HfTiO4 (I-4m2): the band gap as a function of the strain along [001] under uniaxial stress

At which strain along [001] under uniaxial stress does the band gap of HfTiO4 (I-4m2) reach 3.77 eV, within 0.01 eV? Calculations with HSE06 in VASP are used to find out. The structures used here are those obtained by relaxation with PBEsol. Results can be obtained at -1, 0, +1 and +2 %, but not at intermediate settings.

At 0 %, the starting point, the result is 3.73 eV.
This is too low, and one run does not show which direction to take. A second run at −1 % gives 3.69 eV.
A straight line through the last two runs reaches the target at about +1.0 %. The nearest available setting is +1 %, which gives 3.78 eV.
The target was 3.77 eV. This result is within the tolerance, so no further run is needed.